This section searches 11 crystals of four elements for one with a Young's modulus of 87.23 GPa, to within 9.00 GPa. Candidates are calculated one at a time with MACE-MPA-0 in MACE. The mean nearest-neighbour distance of each candidate, known from earlier calculations, is listed in the table below.

| candidate | mean nearest-neighbour distance (Å) |
|---|---|
| Ti4In2SiO (P-3m1) | 2.46 |
| Cd4Te2SeS (R3m) | 2.71 |
| CrMoSiGe (P2_1) | 2.45 |
| ZnInNiBi (P3m1) | 2.59 |
| Ni2Ir3RuSi3 (P3m1) | 2.38 |
| Si7GeSnC7 (P3m1) | 1.95 |
| ZrTiGe2O8 (Immm) | 1.95 |
| HfTiV2N4 (P2/m) | 2.10 |
| ZrHfTiN3 (C2/m) | 2.20 |
| Mg4SiSnO8 (F-43m) | 1.89 |
| MnFe2PtB4 (Pm) | 1.99 |

Among crystals of four elements, earlier results show that those with a larger mean nearest-neighbour distance mostly have a lower Young's modulus. This trend guided the choice of candidates. The first candidate is Mg4SiSnO8, and its Young's modulus comes out as 206.78 GPa. Since the result lies above the target, the next candidate should have a larger mean nearest-neighbour distance. This is ZrHfTiN3, with 2.20 Å, and its calculation gives 336.99 GPa. The calculation for ZrHfTiN3 departs from the expected trend and moves away from the target. This indicates that other factors besides the mean nearest-neighbour distance play a part. The search continues with the remaining candidates. With the result too high, Cd4Te2SeS is chosen next for its larger mean nearest-neighbour distance of 2.71 Å. It gives 34.88 GPa. A straight line through the last two results puts the target at a mean nearest-neighbour distance of about 2.62 Å. Of the remaining candidates, ZnInNiBi comes nearest, with 2.59 Å, and it gives 65.71 GPa. By a linear estimate from the last two runs, the target lies at a mean nearest-neighbour distance of about 2.51 Å. The calculation for the nearest remaining candidate, Ti4In2SiO with 2.46 Å, gives 86.25 GPa. This crystal is therefore the one that was sought, found after five runs.